The runs below search for the share of Ti replaced by Zr that gives MgTi2O5 (Cmcm) a maximum zone-centre vibration frequency of 761 cm⁻¹, allowing 3 cm⁻¹ either way. They were done with PBEsol in the unnamed code. Within this data set, results can only be looked up at 0, 25, 50, 75 and 100 %.

The first run, at 50 %, gives 742 cm⁻¹. The value is below the target, and a single run does not show the direction to take. A second run at 75 % gives 730 cm⁻¹. Following a straight line through the two most recent runs, the target would be met at roughly 10 %. At 0 %, the nearest setting, the result is 776 cm⁻¹. A straight line through the last two runs reaches the target at about 24 %. The nearest available setting is 25 %, which gives 763 cm⁻¹. That lies close enough to the target of 761 cm⁻¹, so no further runs are needed.